A screen of crystals of space group R-3m for a given elastic constant C33

The aim is to find, among 10 crystals of space group R-3m, one with an elastic constant C33 of 336 GPa (tolerance 10 GPa). Candidates are calculated one by one using PET-MAD-S 1.6 in UPET 0.3.1. Previous calculations supply the mean nearest-neighbour distance of each candidate, shown in the table that follows.

| candidate | mean nearest-neighbour distance (Å) |
|---|---|
| Zr4VC5 | 2.2914 |
| SrHgTe2 | 3.1693 |
| YIn4N5 | 2.3423 |
| Hf3PtS8 | 2.4781 |
| AgAu3Se2 | 2.7292 |
| KYF4 | 2.2975 |
| ScTiN2 | 2.1598 |
| Si3Pb3N8 | 1.9218 |
| LiAg4Sb2 | 2.8480 |
| Ti2Ta2VC5 | 2.1681 |

Among crystals of space group R-3m, a larger mean nearest-neighbour distance has mostly gone with a lower elastic constant C33 in earlier results. The search used this as a guide.

The first candidate is Hf3PtS8, with an elastic constant C33 of 99 GPa. To bring the value up, a candidate with a smaller mean nearest-neighbour distance is needed. Si3Pb3N8, whose mean nearest-neighbour distance is 1.9218 Å, gives 409 GPa. On a linear estimate the target corresponds to a mean nearest-neighbour distance of about 2.0528 Å. Among those left, ScTiN2 lies closest with 2.1598 Å. Its result is 446 GPa. ScTiN2 did not follow the expected tendency and moved away from the target, so mean nearest-neighbour distance is only a partial guide. Further candidates follow. As the result exceeds the target, the next candidate has a larger mean nearest-neighbour distance. YIn4N5 (2.3423 Å) yields 341 GPa. This crystal meets the target within the tolerance, and the search finished after four runs.